For MnFeNi2 (Pmmm), a density of 8.13 g/cm³ is targeted, with a tolerance of 0.02 g/cm³. The biaxial strain in the (100) plane is varied, and each setting is calculated with PBE in SIESTA. Runs could be carried out at -2, -1, 0, +1 and +2 % and at no other setting.

At 0 %, the result is 7.96 g/cm³. The value obtained so far was too low. It is known that stretching a crystal usually lowers its density. The next run therefore used -1 %, on the side this points to. It gave 8.02 g/cm³. The last two runs suggest, by a linear estimate, a setting of about -2.8 %. The closest available one is -2 %. It gives 8.14 g/cm³. With this result, the target of 8.13 g/cm³ is met within the tolerance. The search is complete.